For GaAlN2 (P3m1), the strain along [0001] under uniaxial stress giving a band gap of 4.036 eV within 0.006 eV is located with HSE06@PBE calculations in GPAW. Prior to these calculations, the structures had been relaxed with PBE. The settings available for runs are limited to -2.25, -1.5, -0.75 and 0 %.

At 0 %, a value of 3.971 eV is obtained. The opening run at the outermost setting gave too low a value. The search was accordingly continued on the only side left, with −1.5 %, for which 4.078 eV was obtained.

The linear estimate based on the last two runs is −0.91 %. Taking the nearest available setting, −0.75 %, yields 4.039 eV. This is within the tolerance, and the search ends.